The question addressed was which of 13 crystals that contain strontium attains a bulk modulus of 186.35 GPa, within 6.00 GPa. The bulk modulus was calculated successively for single candidates, using PBEsol with VASP. The formation energy of each candidate is known from earlier calculations and is listed below.

| candidate | formation energy (eV/atom) |
|---|---|
| SrCa (P4/mmm) | 0.015 |
| SrLi3 (Fm-3m) | 0.076 |
| SrAg2Ge2 (I4/mmm) | -0.382 |
| Sr2InPO6 (Fm-3m) | -2.411 |
| SrPb3Te4 (Pm-3m) | -0.701 |
| BaSrMn2F12 (R-3m) | -3.020 |
| Sr6Li2SbAsO12 (R-3) | -2.486 |
| Sr2Bi (I4/mmm) | -0.795 |
| SrNi2O6 (P-31m) | -1.100 |
| Sr2InSbO6 (P4/mmm) | -2.170 |
| BaSr2Cl6 (P-6) | -2.570 |
| Sr6HfO8 (Fm-3m) | -3.037 |
| Sr2TiNbO6 (P4/mmm) | -3.148 |

For crystals that contain strontium, it was found earlier that the bulk modulus is mostly lower where the formation energy is higher. This trend is used in selecting candidates.

The search was started with Sr2InSbO6. Its bulk modulus was found to be 142.83 GPa. The value falls short of the target. Accordingly, Sr6HfO8, whose formation energy is lower at -3.037 eV/atom, was calculated next and yielded 94.00 GPa. Contrary to the rule of thumb, the result for Sr6HfO8 departed from the target. The formation energy alone is thus insufficient as a guide, and the search was continued. Since the last result was too low, a candidate with a lower formation energy was taken. For Sr2TiNbO6 (-3.148 eV/atom), 185.70 GPa was obtained. The value of 185.70 GPa for Sr2TiNbO6 satisfies the target of 186.35 GPa. This concluded the search after three runs.